Search over 10 crystals that contain germanium for a band gap of 5.5 eV, to within 0.1 eV. Calculations: PBE0@PBE in GPAW, one crystal at a time. The crystal structures used here come from relaxations done with rev-vdW-DF2. Candidates with their known mean atomic mass:

<table>
<tr><th>candidate</th><th>structure</th><th>mean atomic mass (u)</th></tr>
<tr><td>WSi2GeO8</td><td>I-42m</td><td>37</td></tr>
<tr><td>GeSnS2</td><td>Pmn2_1</td><td>64</td></tr>
<tr><td>GeSnSeS</td><td>Pm</td><td>76</td></tr>
<tr><td>SiGeO4</td><td>P-4m2</td><td>27</td></tr>
<tr><td>GeBiSbSe4</td><td>Cm</td><td>103</td></tr>
<tr><td>GeI2</td><td>CdI2 type</td><td>109</td></tr>
<tr><td>Ge6Sn2SeS7</td><td>Cm</td><td>61</td></tr>
<tr><td>Zn5Ge3O8</td><td>Cm</td><td>42</td></tr>
<tr><td>Ge4TeSe2S</td><td>Cm</td><td>76</td></tr>
<tr><td>GeSnTeSe</td><td>Pm</td><td>99</td></tr>
</table>

Guide for the search: among crystals that contain germanium, the mean atomic mass and the band gap have mostly moved in opposite directions in earlier results, a higher mean atomic mass going with a smaller band gap.

Started with Zn5Ge3O8. Its band gap comes out at 1.8 eV.

Result below target. Next candidate SiGeO4, whose mean atomic mass of 27 u is lower. It gives 5.5 eV.

Match found: this is the crystal that was looked for. Search closed.